The aim is to find, by calculation with MACE-MPA-0 in MACE 0.3.16, the strain along [010] under uniaxial stress for which the uniaxial stress of MgGe2SnSb4 (Cm) equals -1.75 GPa within 0.30 GPa. Calculations are available at -3, -1.5, +1.5 and +3 % and at no other settings.

We begin at -1.5 %, where the calculation yields -1.09 GPa. So far the result is too high. It is known that more stretching needs more tensile stress, and this points the search toward -3 %. The value there is -2.44 GPa. Both -3 % and -1.5 %, adjacent in the list of settings, give results on opposite sides of the target of -1.75 GPa, and neither is close enough. The nearer is -1.5 %, with -1.09 GPa. Interpolating linearly between them gives about -2.2 %.